We look for a crystal among 10 crystals of space group Cmc2_1 that contain oxygen whose shear modulus is 44 GPa, to within 1 GPa. Each candidate is calculated in turn with SevenNet-l3i5, using SevenNet.

The following table lists the formation energy of each candidate, taken from earlier calculations.

```
candidate  formation energy (eV/atom)
Ga4CO4                          -1.33
LaSbO4                          -2.35
Na2SiO3                         -2.36
Li2SiO3                         -2.54
Ca2Nb2O7                        -2.83
In4CO4                          -0.94
Li4SnS3O                        -1.21
SiAs2O5                         -1.70
La2Hf2O7                        -3.54
MgZnCdS2O                       -1.16
```

Since earlier results for crystals of space group Cmc2_1 that contain oxygen show that a higher formation energy mostly goes with a lower shear modulus, the formation energy serves as a guide in this search.

1. For Li4SnS3O, the first crystal calculated, the result is 18 GPa.
2. That is below the target, so we choose Ca2Nb2O7, whose formation energy of -2.83 eV/atom is lower. It gives 46 GPa.
3. A straight line through the last two results places the target at a formation energy of about -2.71 eV/atom. The closest remaining candidate is Li2SiO3 (-2.54 eV/atom), which gives 48 GPa.
4. This does not follow the rule of thumb: Li2SiO3 takes the result away from the target. Other factors besides the formation energy play a part, and the search goes on. To bring the value down, we go to a higher formation energy. The candidate LaSbO4, at -2.35 eV/atom, gives 61 GPa.
5. The result for LaSbO4 moved away from the target, against the rule of thumb. The formation energy is evidently not all that counts, and the search continues. To bring the value down, we go to a higher formation energy. The candidate Ga4CO4, at -1.33 eV/atom, gives 44 GPa.

This crystal therefore meets the requirement, which completes the search.